The aim is to find, among 12 films with (110) faces, a crystal whose ionisation energy is 6.8 eV within 0.1 eV. We use PBE in CP2K and calculate one candidate at a time. The structures used here come from an earlier relaxation with PBEsol.

For each candidate the band gap is already known from earlier calculations:

```
candidate	crystal structure	film	band gap (eV)
ZrO2(110)	I4_1/amd	5.7 Å	3.98
AlGaInP3(110)	C222_1	15.9 Å	0.73
K3Sb(110)	Fm-3m	11.9 Å	0.39
ZnS(110)	zinc blende	3.8 Å	2.88
CuBS2(110)	I-42d	5.3 Å	1.14
GaN(110)	zinc blende	8.0 Å	1.55
SiGe(110)	zinc blende	7.9 Å, H-capped	1.37
HgS(110)	zinc blende	4.2 Å	1.28
GaInP2(110)	I-42d	8.0 Å	1.33
Sn3TeSe3S2(110)	–	8 Å, Te at the surface	0.39
Rb2NiF6(110)	Fm-3m	11.9 Å	1.55
Si2N2O(110)	Cmc2_1	18.8 Å	4.00
```

Earlier work on films with (110) faces shows that their ionisation energies mostly grow with their band gaps, so the band gap of a candidate is a fair guide to its ionisation energy.

1. The first candidate is HgS(110), and its ionisation energy comes out as 5.5 eV.
2. The result is below the target. Next is ZnS(110), with a larger band gap of 2.88 eV, which gives 6.1 eV.
3. Since the value is too low, we move to ZrO2(110), which has a larger band gap (3.98 eV). The result is 6.8 eV.

So this is the crystal that matches the target of 6.8 eV, and the search ends.